To find which of 11 crystals that contain germanium reaches a band gap of 0.48 eV within 0.10 eV, we ran WC calculations in SIESTA, one candidate at a time. Before these calculations, all structures had already been relaxed with r2SCAN.

Each candidate's mean atomic mass was available before the search:

```
candidate,mean atomic mass (u)
GePb2C (R3m),124.76
Ge3Sn9O16 (C222),55.08
SiGe2 (P6_3/mmc),57.78
Zr2HfGeO8 (Amm2),46.80
HfAl4Si2GeO14 (Cm),29.05
Ge2TeSe (Cm),87.96
Si7Ge (Pm),33.65
HfNiGe2 (Pmn2_1),95.61
HfIn4Si2GeO14 (Cm),45.03
GeC (rock salt),42.32
HfGa4Si2GeO14 (Cm),36.83
```

Earlier results had shown that, for crystals that contain germanium, the mean atomic mass and band gap mostly move in opposite directions, a higher mean atomic mass going with a smaller band gap. This informed the choice.

A first calculation for HfGa4Si2GeO14 gave 2.75 eV. The value was above the target. We moved to a higher mean atomic mass and took Ge2TeSe (87.96 u), which gave 0.50 eV. This crystal met 0.48 eV, which ended the search after two runs.